Screening films that contain tin by ionisation energy

The question: which of 12 films that contain tin has an ionisation energy of 5.483 eV, within 0.100 eV? We calculate the ionisation energy with PBE0@PBE in GPAW, one candidate at a time. The geometries come from an earlier relaxation with PBEsol. Here is the band gap for each candidate, taken from earlier calculations.

| candidate | crystal structure | film | band gap (eV) |
|---|---|---|---|
| Ge2SnTe2Se(11-20) | P3m1 | 6.3 Å | 1.319 |
| HfSnO4(010) | P2_1/m | 6.9 Å | 5.273 |
| CdSnO3(11-20) | R-3 | 8.2 Å | 3.296 |
| Si2Ge3Sn(100) | I-4m2 | 4.0 Å, H-capped | 2.858 |
| Ca2ZrSnS6(010) | P2_1/c | 10.5 Å | 2.524 |
| Si3GeSn2(100) | I-4m2 | 8.3 Å, H-capped | 2.149 |
| SnF2(001) | P4_12_12 | 10.2 Å | 4.627 |
| SrSnS3(010) | Pnma | 3.9 Å | 4.493 |
| SnPbSeS(11-20) | R3m | 4.2 Å | 2.569 |
| Hf2Sn3O10(001) | – | 8 Å, Hf at the surface | 4.089 |
| SnSiO4(100) | Pmn2_1 | 5.9 Å | 3.856 |
| ZnSnP2(110) | I-42d | 4.0 Å | 2.540 |

Earlier results for films that contain tin show that those with a larger band gap mostly have a higher ionisation energy. We use this to guide the choice.

Starting with HfSnO4(010), we get 8.564 eV. Too high, so we move to a smaller band gap and try Si2Ge3Sn(100) (2.858 eV), which gives 5.413 eV. That is within the tolerance, so the search is over.